Among 14 crystals with the spinel structure, one with a lattice parameter a within 0.09 Å of 11.77 Å is sought. Calculations are performed with MACE-MPA-0 in MACE for a single candidate at a time. Known values of the mean atomic mass are listed for each candidate in the table below.

| candidate | mean atomic mass (u) |
|---|---|
| ZnCr2S4 | 43 |
| Al2HgS4 | 55 |
| CdAl2O4 | 33 |
| Ga2CdO4 | 45 |
| CoRh2O4 | 47 |
| ZnRh2O4 | 48 |
| Y2MgSe4 | 74 |
| CaCr2O4 | 30 |
| TiCu2O4 | 34 |
| Na2WO4 | 42 |
| CrIn2O4 | 49 |
| ZnCr2O4 | 33 |
| ZnCr2Se4 | 69 |
| Cu2SnO4 | 44 |

For crystals with the spinel structure, earlier results indicate that the lattice parameter a is mostly larger where the mean atomic mass is higher. This trend is used to choose the next candidate.

For ZnRh2O4, the first candidate, the lattice parameter a comes out as 8.65 Å.

This is too low, so a crystal with a higher mean atomic mass is taken next. The choice is Y2MgSe4, with a mean atomic mass of 74 u, and it gives 11.73 Å.

This crystal therefore meets the target of 11.77 Å, and the search concludes after two runs.